### Search among films that contain tellurium for a target electron affinity

This memo sets out a search among 11 films that contain tellurium for an electron affinity of 4.07 eV within 0.03 eV, calculating one candidate at a time with LDA in CP2K. All structures were first relaxed at the r2SCAN level.

Previous calculations provide the band gap for each candidate, as follows.

| candidate | crystal structure | film | band gap (eV) |
|---|---|---|---|
| CdHg4Te5(100) | I-4m2 | 9.2 Å | 0.79 |
| Cd5Te4S(11-20) | R3m | 6.8 Å | 1.46 |
| KNaTe(001) | Pnma | 18.5 Å | 1.74 |
| GaIn3Te2Se2(100) | C2 | 4.1 Å | 1.30 |
| GaTlTe2(100) | I4/mcm | 4.2 Å | 0.77 |
| CdPbTeSe(11-20) | R3m | 4.3 Å | 1.59 |
| MgHgTe2(11-20) | R3m | 6.9 Å | 1.36 |
| MgCdTe2(11-20) | P3m1 | 9.2 Å | 2.00 |
| CdHg2Te2Se(11-20) | P3m1 | 9.2 Å | 0.89 |
| Hg5TeSe4(100) | I-4m2 | 8.8 Å | 0.53 |
| CdPb4Te4S(11-20) | R3m | 6.6 Å | 0.24 |

In films that contain tellurium, earlier calculations show the electron affinity tending to be smaller when the band gap is larger. Candidates are chosen with this in mind. Starting with CdHg4Te5(100), the electron affinity comes out at 4.36 eV. Since the value is too high, the search moves to a larger band gap and takes GaIn3Te2Se2(100) (1.30 eV), which yields 4.13 eV. The last two results, joined by a straight line, point to a band gap of about 1.43 eV. Cd5Te4S(11-20), with 1.46 eV, is the closest remaining candidate and gives 4.08 eV. This crystal fits the target, and the search stops here.